The aim is to identify, among 13 crystals that contain titanium, a crystal with a formation energy of −0.70 eV/atom within 0.09 eV/atom, calculating the formation energy of one candidate after another with PBEsol in the unnamed plane-wave code. The candidates are listed below together with their known mean atomic mass.

\begin{tabular}{lrr}
\hline
candidate & structure & mean atomic mass (u) \\
\hline
Ti3MoN4 & P-6m2 & 37 \\
Ti3NbN4 & P4/mmm & 37 \\
HfTiGe2 & P-6m2 & 93 \\
Ti2VGe6 & C222 & 65 \\
TiNiRuW & F-43m & 98 \\
CaTiGa4 & P6/mmm & 61 \\
TiTaCu2 & P-6m2 & 89 \\
Ti7Ir & Pm-3 & 66 \\
TiTa3C4 & Pmmm & 80 \\
TiZnO3 & R-3 & 32 \\
TiAgPt2 & P-6m2 & 136 \\
TiVFeO5 & Amm2 & 29 \\
TiNiGe & P-62m & 60 \\
\hline
\end{tabular}

Within crystals that contain titanium, previous results suggest that a higher mean atomic mass usually comes with a higher formation energy, so the mean atomic mass serves as a guide.

The crystal TiVFeO5 comes first, and its formation energy turns out to be −2.29 eV/atom.

The value is too low, which points to a higher mean atomic mass. The next choice, TiTaCu2 at 89 u, yields 0.19 eV/atom.

A linear estimate through the previous two points places the target at a mean atomic mass near 67 u. Of the untried candidates, Ti7Ir with 66 u lies closest and comes out at −0.20 eV/atom.

The value is too high, which points to a lower mean atomic mass. The next choice, Ti3MoN4 at 37 u, yields −1.42 eV/atom.

Following a straight line through the last two results, the target should lie at a mean atomic mass of about 54 u. The nearest candidate still available is TiNiGe, with 60 u, and it gives −0.72 eV/atom.

With this the result falls inside the tolerance, which identifies the crystal that was looked for.